Search among films with (11-20) faces for a target surface energy

The search concerns 10 films with (11-20) faces, of which one with a surface energy of 0.790 J/m² (within 0.010 J/m²) is wanted. Each surface energy is calculated separately with PBE+D3(BJ) in SIESTA. For each candidate, the mean nearest-neighbour distance from earlier calculations is shown in the table.

| candidate | crystal structure | film | mean nearest-neighbour distance (Å) |
|---|---|---|---|
| Al2PN(11-20) | P3m1 | 3.5 Å | 1.932 |
| Li3As(11-20) | P6/mmm | 11.3 Å | 2.438 |
| In2AsP(11-20) | R3m | 6.4 Å | 2.594 |
| ZnCdTe2(11-20) | R3m | 6.8 Å | 2.691 |
| Ba2SO(11-20) | R-3m | 8.3 Å | 2.634 |
| MgCdSeS(11-20) | P3m1 | 8.3 Å | 2.484 |
| CdHgS2(11-20) | P3m1 | 4.2 Å | 2.496 |
| ZnSe(11-20) | wurtzite | 11.9 Å | 2.446 |
| SrCaF4(11-20) | R-3m | 4.0 Å | 2.296 |
| GaInSb2(11-20) | P3m1 | 8.9 Å | 2.722 |

For films with (11-20) faces, a larger mean nearest-neighbour distance has mostly been found together with a lower surface energy. The next candidate is chosen on this basis.

The search starts with MgCdSeS(11-20), giving 0.589 J/m².

The result falls short of the target, and a candidate with a smaller mean nearest-neighbour distance is therefore chosen, namely SrCaF4(11-20) (2.296 Å). It yields 0.741 J/m².

The value lies below the target. The next candidate, Al2PN(11-20), has a smaller mean nearest-neighbour distance (1.932 Å) and yields 0.787 J/m².

This crystal is therefore the one sought, and the search is ended.